Search of crystals of space group I-42m for a given formation energy

Search across 10 crystals of space group I-42m. Target formation energy: -0.727 eV/atom ± 0.100 eV/atom. Each candidate is run with SevenNet-l3i5+D3(BJ) in SevenNet 0.13.0. Earlier calculations supply mean nearest-neighbour distance for all candidates, listed below.

| candidate | mean nearest-neighbour distance (Å) |
|---|---|
| CdAg2GeSe4 | 2.4902 |
| LuScAl2O6 | 1.9285 |
| CaHf2PbO6 | 2.1719 |
| LuScIn2O6 | 2.1206 |
| CdAu2GeSe4 | 2.5074 |
| Zn2AlAgS4 | 2.3077 |
| CaZr2PbO6 | 2.1961 |
| Li2CdGeSe4 | 2.4404 |
| Rb3TaO8 | 1.8859 |
| CaTi2PbO6 | 2.0773 |

For crystals of space group I-42m, a larger mean nearest-neighbour distance has mostly gone with a higher formation energy in earlier results. That trend steers the selection.

1. CdAu2GeSe4 is run first and gives -0.106 eV/atom.
2. Result too high. Next candidate Zn2AlAgS4, mean nearest-neighbour distance 2.3077 Å, smaller than before. Result -0.841 eV/atom.
3. This lies below the target. A crystal with a larger mean nearest-neighbour distance is tried next: Li2CdGeSe4, at 2.4404 Å. The result is -0.750 eV/atom.

This crystal meets the target within tolerance. The search stops here.